## Search among crystals of space group C2 for a target minimum direct gap

Of 10 crystals of space group C2, which reaches a minimum direct gap of 3.87 eV, within 0.10 eV? Calculations with PBEsol in the unnamed code answer this, one candidate at a time. The table gives the formation energy of every candidate from earlier calculations.

| candidate | formation energy (eV/atom) |
|---|---|
| AlGaP2Se8 | -0.2620 |
| K4TiCO6 | -2.0206 |
| Ga3AsP2O12 | -1.9598 |
| YScTa2O8 | -3.2663 |
| Zn2Cd2Te3Se | -0.4371 |
| NaLi3H8N4 | -0.5060 |
| Mg3Si2GeP6 | -0.2960 |
| Mg2Ge2Sb3P | -0.0893 |
| Al2In2S5O | -0.9908 |
| Si2SnO6 | -2.3424 |

Earlier results for crystals of space group C2 show that a higher formation energy mostly goes with a smaller minimum direct gap. This guides the choice of candidates. The search starts with Mg2Ge2Sb3P, which gives 0.51 eV. The result lies below the target, so Si2SnO6 is tried next, as its formation energy is lower (-2.3424 eV/atom). It gives 3.53 eV. The value lies below the target, so YScTa2O8 is chosen for its lower formation energy, -3.2663 eV/atom. It yields 3.92 eV. The result is within the tolerance. This crystal is the one sought, found after three runs.